Adjustment of biaxial strain in the (001) plane to reach a set in-plane stress for InCuTe2 (I-42d)

This search determined the biaxial strain in the (001) plane at which the in-plane stress of InCuTe2 (I-42d) equalled −1.3 GPa within 0.1 GPa, using HSE06 in VASP. Calculations could be carried out only at -2, -1, +1 and +2 %.

A first calculation at −1 % yielded −0.6 GPa. The result up to this point was too high. Because more stretching needs more tensile stress, the setting was changed to −2 %. This gave −1.3 GPa. At −2 % the value of −1.3 GPa met the target, and the search ended after two runs.